From 8 crystals of the Cu3Au type, a crystal with a longitudinal speed of sound of 3.547 km/s, within 0.090 km/s, was sought. Each candidate was calculated individually with PBE in the unnamed code. Values of the mean nearest-neighbour distance from earlier calculations are given for all candidates in the table that follows.

| candidate | mean nearest-neighbour distance (Å) |
|---|---|
| Ti3Au | 2.8804 |
| YIn3 | 3.2899 |
| LaPd3 | 2.9914 |
| TaRh3 | 2.7519 |
| MgPd3 | 2.8071 |
| NbIr3 | 2.7730 |
| Au3Pd | 2.8998 |
| YSn3 | 3.3410 |

Among crystals of the Cu3Au type, earlier results showed that the longitudinal speed of sound was mostly lower where the mean nearest-neighbour distance was larger, and candidates were chosen accordingly.

For LaPd3, the first crystal calculated, the result was 4.113 km/s.

The result was too high, so a crystal with a larger mean nearest-neighbour distance was chosen next: YIn3, with a mean nearest-neighbour distance of 3.2899 Å. It gave 3.509 km/s.

With this result, the crystal that was looked for had been found.